# Selecting from films that contain silicon by ionisation energy

Which of 15 films that contain silicon has an ionisation energy of 8.16 eV, to within 0.20 eV? We calculate the ionisation energy with WC in GPAW, one candidate at a time. The crystal structures had been relaxed beforehand with a different method, r2SCAN.

Earlier calculations give the following values of band gap for the candidates.

| candidate | crystal structure | film | band gap (eV) |
|---|---|---|---|
| Si4GeSn(010) | Imm2 | 18.0 Å, H-capped | 0.317 |
| SnSiO4(010) | P2_12_12 | 4.9 Å | 2.989 |
| ZrSiO4(110) | I4_1/amd | 9.4 Å | 4.188 |
| SiC(10-10) | wurtzite | 16.0 Å, H-capped | 2.397 |
| LiSi2N3(110) | Cmc2_1 | 13.8 Å | 3.706 |
| BeSiAs2(110) | I-42d | 11.3 Å | 0.438 |
| TiSiO4(010) | Pmc2_1 | 15.3 Å | 3.122 |
| CdSiTeC(11-20) | R3m | 5.8 Å | 0.721 |
| Si3GeSn2(11-20) | P3m1 | 4.1 Å, H-capped | 1.976 |
| HfSiC2(11-20) | P3m1 | 6.7 Å | 1.143 |
| SiO2(0001) | P3_221 | 5.5 Å | 3.777 |
| SiGe(010) | Cm | 5.9 Å, H-capped | 1.440 |
| Mg2Si(110) | antifluorite | 9.0 Å | 0.473 |
| Al2SiGeO7(010) | Cm | 3.9 Å | 1.252 |
| SiGeO4(010) | Cmmm | 6.1 Å | 2.632 |

Among films that contain silicon, a larger band gap has mostly gone together with a higher ionisation energy in earlier results, and we use this to choose. For the first candidate, Si4GeSn(010), the calculation gives 4.08 eV. To bring the value up, we pick SiO2(0001), whose band gap of 3.777 eV is larger. This yields 8.03 eV. So this crystal is the answer, matching 8.16 eV closely enough.